**Searching crystals that contain tantalum for a target formation energy**

The search covers 12 crystals that contain tantalum. The goal is a formation energy of -0.6154 eV/atom, within 0.0200 eV/atom. Each candidate is calculated in turn with PBEsol in VASP 6.6.1.

Earlier calculations give the mean nearest-neighbour distance for each candidate. They are listed below.

```
candidate	mean nearest-neighbour distance (Å)
TaAl6W (P-6m2)	2.77
Ta2WSi6 (C222)	2.55
Zr3Ta2C5 (P-6m2)	2.29
ZrTa4WC6 (P3m1)	2.22
ZrTa2Ge3 (P-3m1)	2.62
TiTaGe2 (Pmmm)	2.76
TaW3Si6Ge2 (Cm)	2.61
TaNi6SiGe (P-6)	2.39
TiTaSi4 (F222)	2.53
TaCu3Te3Se (R3m)	2.49
YTaNi2Sn2 (R3m)	2.54
Ba2TaBiO6 (Fm-3m)	2.23
```

Earlier results on crystals that contain tantalum give a trend. Where the mean nearest-neighbour distance is larger, the formation energy is mostly higher. The choice of candidate follows it.

The first calculation, for ZrTa2Ge3, gives -0.2444 eV/atom.

Since this exceeds the target, the search moves to a smaller mean nearest-neighbour distance. TiTaSi4 has 2.53 Å and gives -0.6262 eV/atom.

This crystal meets the target of -0.6154 eV/atom. The search stops here.